For MoTe2 (single layer), the strain along the line at right angles to a shortest lattice vector under uniaxial stress is sought at which its work function comes to 4.523 eV, within 0.004 eV, by means of PBE calculations performed with ABINIT 10.8.3. Calculations are available only at -2, -1, 0, +1 and +2 %, so the answer can be given only in terms of these settings.

The first run, at 0 %, gives 4.494 eV.

This is too low, and a single run does not show in which direction the setting should move, so a second run is made at -2 %, giving 4.549 eV.

A linear estimate from the two latest runs gives about -1.1 % for the target, and the nearest available setting, -1 %, produces 4.521 eV.

Since this agrees with the target of 4.523 eV within the tolerance, no further runs are needed.